Which of 12 crystals of space group Cm has a mean nearest-neighbour distance of 2.0310 Å, within 0.0300 Å? The search answers this by calculating one candidate at a time with PET-OMat-S in UPET 0.3.1. The candidates and their known mean atomic mass are listed below.

| candidate | mean atomic mass (u) |
|---|---|
| SiSn3C2 | 68 |
| Si5Ge4PbC2 | 55 |
| AlGa2In2As5 | 77 |
| Al3Ga2In3N8 | 42 |
| Zn4CdTe2Se2S | 82 |
| Hf2TaNb2CN4 | 79 |
| CdAg2PbTeS3 | 95 |
| Ni3Sn2BiSb | 106 |
| Si7GeSnC3 | 35 |
| SiGe5C4 | 44 |
| NaLi3Ge8N12 | 33 |
| Al4Co3 | 41 |

Within crystals of space group Cm, the mean nearest-neighbour distance is mostly larger where the mean atomic mass is higher. This rule from earlier results directs the search.

The first candidate is Al3Ga2In3N8. Its mean nearest-neighbour distance comes out as 1.9645 Å. The target is higher than this. A higher mean atomic mass is needed. SiGe5C4, with 44 u, yields 2.0204 Å. This is within the tolerance. This crystal is the one sought.